**The volume per atom of crystals of space group Imma that contain carbon: a screening study**

This search looks among 8 crystals of space group Imma that contain carbon for a volume per atom of 12.0 Å³ within 0.2 Å³. Candidates are taken one by one, and each is calculated with PBEsol in Quantum ESPRESSO.

The table gives the known mean atomic mass of every candidate.

```
candidate  mean atomic mass (u)
Ge4C                       60.5
Si2C3                      18.4
Nb2CN                      53.0
Si2C                       22.7
Si4C                       24.9
TiNbC2                     41.2
ZrHfC2                     73.4
Zr2CN                      52.1
```

For crystals of space group Imma that contain carbon, earlier results suggest that the volume per atom is mostly larger where the mean atomic mass is higher. We use this as a guide.

We start with Si4C, which gives 16.3 Å³. Because the last result is too high, the next choice is Si2C3, a crystal with a lower mean atomic mass (18.4 u). It gives 9.3 Å³. From a straight line through the two most recent results, the target corresponds to a mean atomic mass of about 20.9 u. The closest remaining crystal is Si2C (22.7 u), with a result of 12.1 Å³. This crystal meets the target within the tolerance, and no further candidates need to be checked.